The task is to find which of 8 crystals of space group R-3m that contain boron has a Grüneisen parameter of 1.824, within 0.020. The Grüneisen parameter is calculated with PET-OMAD-S in UPET 0.3.1, one candidate at a time.

For each candidate, the Debye temperature is already known from previous calculations, and the table below gathers them.

| candidate | elastic Debye temperature (K) |
|---|---|
| TiNb2B6 | 913 |
| Zr2VB6 | 918 |
| ZrAl2B6 | 907 |
| LuY2B6 | 675 |
| Ti2VB6 | 1161 |
| YMg2B6 | 890 |
| Hf2VB6 | 737 |
| Lu2YB6 | 627 |

In earlier results for crystals of space group R-3m that contain boron, the crystals whose Debye temperature is higher mostly have a Grüneisen parameter that is smaller. This trend guides the choice.

For YMg2B6, the first candidate, the calculation gives a Grüneisen parameter of 1.244. Since the value is too low, the next candidate is Lu2YB6, with a lower Debye temperature of 627 K. Its result is 1.823. The result meets the target of 1.824 within the tolerance, and this crystal is the one sought.